What pressure brings the density of Au2S (Pn-3m) to 9.756 g/cm³? We accept anything within 0.020 g/cm³ and find it with r2SCAN calculations in VASP. Keep in mind that runs are possible only at 0, 1, 2 and 4 GPa, and at no other setting.

First we try 4 GPa. The result is 10.077 g/cm³.

The result is too high. It helps to recall that pressure raises the density. Following that, we try 2 GPa, which gives 9.864 g/cm³.

A straight line through the last two runs reaches the target at about 1.0 GPa. The nearest setting we can use is 1 GPa, and it gives 9.751 g/cm³.

That falls within the tolerance, so we are done.